To find the biaxial strain in the (0001) plane giving Al3In5P4N4 (P3m1) a mean nearest-neighbour distance of 2.2214 Å (tolerance 0.0010 Å), a series of PBE calculations was carried out in Quantum ESPRESSO 7.5. Results can only be obtained for 0, +1, +2 and +3 %.

The initial calculation, at 0 %, returns 2.2186 Å. At this stage the result is too low. It is known that stretching a crystal usually moves its atoms apart, so the search moved to +2 %, which gave 2.2298 Å. Since the target falls between the values at 0 % and +2 %, +1 % is tried next. It gives 2.2240 Å. The search ends without a match. Settings 0 % and +1 % are neighbours whose results bracket 2.2214 Å, yet both fall outside the tolerance. Of the two, +1 % comes closest at 2.2240 Å. Linear interpolation puts the target at roughly +0.5 %.